**Target mean nearest-neighbour distance: a search over crystals that contain oxygen**

Target: a mean nearest-neighbour distance of 2.161 Å, within 0.030 Å, among 12 crystals that contain oxygen. Candidates are computed one by one using MACE-MPA-0 in MACE. The mean atomic mass is already known for all candidates:

```
candidate   structure  mean atomic mass (u)
La4S3O3          P2/m                    70
YCuO2        P6_3/mmc                    46
Ba2SrHf3O9      P-3m1                    69
Ba2TaFeO6       Fm-3m                    61
YH3O3          P6_3/m                    20
GeSnS2O2         Cmmm                    48
SrSc2ZrO6      Pmc2_1                    36
BaZrNbPbO6     P4/nmm                    62
SrSn2PbO6        Pmm2                    63
LaLuMgO4         I4mm                    57
MgWH2O5           P-1                    32
Lu2Ge2O7        Fd-3m                    55
```

For crystals that contain oxygen, earlier results mostly pair a higher mean atomic mass with a larger mean nearest-neighbour distance, and this guides the search.

1. First up is Ba2SrHf3O9: 2.261 Å.
2. Since the value is too high, we pick SrSn2PbO6 with its lower mean atomic mass (63 u) and obtain 2.172 Å.

SrSn2PbO6 reaches 2.172 Å, which meets the target.